### Setting the mean nearest-neighbour distance of MnO (R-3m) by way of the biaxial strain in the (0001) plane

At which biaxial strain in the (0001) plane does the mean nearest-neighbour distance of MnO (R-3m) reach 2.243 Å, within 0.002 Å? Calculations with PBE in VASP should answer this. The available settings are 0, +1.5, +3 and +4.5 %, and no others.

The search begins at 0 %, with a result of 2.218 Å. So far the result is too low. We know that stretching a crystal usually moves its atoms apart. That points to +3 %, which gives 2.244 Å. Good enough. The search is finished. By interpolation between the runs, the exact target of 2.243 Å would lie at about +2.88 %.